### Finding the biaxial strain in the (001) plane that gives La (fcc) a chosen c-axis product of resistivity and mean free path

Using PBEsol in VASP, we search for the biaxial strain in the (001) plane at which the c-axis product of resistivity and mean free path of La (fcc) comes to 7.08 ×10⁻¹⁶ Ω m², allowing a deviation of 0.04 ×10⁻¹⁶ Ω m². Our calculations admit no settings other than -2, -1, +1 and +2 %.

A first calculation at −1 % returns 6.90 ×10⁻¹⁶ Ω m².
The result lies below the target. Since a single run does not show the direction, we try +1 % next and obtain 7.06 ×10⁻¹⁶ Ω m².
Here the result reaches the target of 7.08 ×10⁻¹⁶ Ω m² within the tolerance, and the search ends.